Question: for which biaxial strain in the (001) plane is the strain normal to the plane of SnO (P4/nmm) equal to 2.2 %, within 0.2 %? I settle it with calculations at the LDA level in SIESTA 5.4.2. For the calculations, I am limited to -3, -1.5, +1.5 and +3 %.

My first calculation is at +3 %, and the result is -2.6 %. The result is too low. I know that a crystal that is stretched in a plane usually gets thinner across it, so the next setting is +1.5 %. It gives -1.3 %. I draw a straight line through the last two results. It meets the target near -2.5 %, so I run at -3 %, the closest setting, and get 2.1 %. This satisfies the tolerance, so no further run is needed.